### Locating the pressure at which ZnSnSb2 (I-42d) attains a given maximum zone-centre phonon frequency without LO shift

The aim was to find the pressure for which ZnSnSb2 (I-42d) has a maximum zone-centre phonon frequency without LO shift of 226.49 cm⁻¹, to a tolerance of 1.00 cm⁻¹. Calculations were carried out with r2SCAN in the unnamed plane-wave code. Runs are available at 0, 1, 2 and 4 GPa and at no other settings.

The first run was performed at 0 GPa and gave 199.63 cm⁻¹. An extreme setting was used for the first run, and its value fell short of the target. The remaining candidates therefore all lay to one side of it. Moving to 1 GPa gave 206.93 cm⁻¹. A linear estimate based on the last two runs places the target near 3.7 GPa. We therefore calculated at 4 GPa, the closest available setting, and obtained 226.35 cm⁻¹. The result is within the tolerance, and no further runs were needed. In total the search took three runs.